Using PBE+D4 in CP2K, I look for the strain along [100] under uniaxial stress at which AlCuCl4 (P2/m) reaches a transverse strain of -0.022 %, within 0.003 %. The settings I can compute are limited to -2.4, -1.2, +1.2 and +2.4 %.

At -2.4 %, the result is 0.135 %. So far the result is too high. Because a crystal that is stretched in one direction usually shrinks across it, the next run used +1.2 %. It gives -0.022 %. This meets the target within the tolerance, which ends the search after two runs.